Which share of Ti replaced by V gives TiSi (Pnma) a lattice parameter a of 6.503 Å within 0.010 Å? Runs with SevenNet-0 in SevenNet answer this. The available settings are limited to 0, 6.25, 12.5 and 25 %.

At 12.5 % the value is 6.465 Å.

The value is too low, and the direction is not yet known. A second run at 6.25 % gives 6.525 Å.

Between 6.25 % and 12.5 % the result passes 6.503 Å, but neither setting is close enough. Best available: 6.25 %, 6.525 Å. Estimated crossing by linear interpolation: about 8.5 %.